For TiNi9Mo2 (R3m), we look for the strain along [0001] under uniaxial stress at which the uniaxial stress equals 3.2 GPa within a tolerance of 0.3 GPa. The answer is found by running PBEsol calculations in Quantum ESPRESSO 7.5 at several settings. Calculations in this data set can be run only at -1, -0.5, +0.5 and +1 %, and no intermediate settings are available.

Starting at +0.5 %, the value obtained is 1.6 GPa.

The result up to here was too low. Given that more stretching needs more tensile stress, the appropriate next setting was +1 %, and it gave 3.2 GPa.

That result lies close enough to the target of 3.2 GPa, and no further runs were needed.